The task is to find a crystal among 8 crystals of the Cu3Au type that contain yttrium whose Young's modulus is 50.5 GPa. A deviation of 4.0 GPa is allowed. We calculate one candidate after another with PBEsol in VASP 6.6.1.

The formation energy of each candidate was calculated earlier. The next table gives these values.

```
candidate  formation energy (eV/atom)
LaY3                            0.031
La3Y                            0.009
YAl3                           −0.450
YGa3                           −0.576
YIn3                           −0.492
YPt3                           −0.994
YSn3                           −0.522
YNi3                           −0.222
```

The choice is guided by earlier results for crystals of the Cu3Au type that contain yttrium. In those, the formation energy and the Young's modulus mostly move in opposite directions. A higher formation energy therefore points to a lower Young's modulus. We start with YIn3. The result is 78.5 GPa. This is too high. So we pick a crystal with a higher formation energy: YAl3, with −0.450 eV/atom. It gives 155.0 GPa. Here the rule of thumb does not hold. The result for YAl3 went the wrong way. The formation energy is not the only thing that counts. We try further candidates. We are above the target. Next is LaY3, with a higher formation energy of 0.031 eV/atom. Its result is 50.4 GPa. The result is close enough to the target. This crystal is the answer.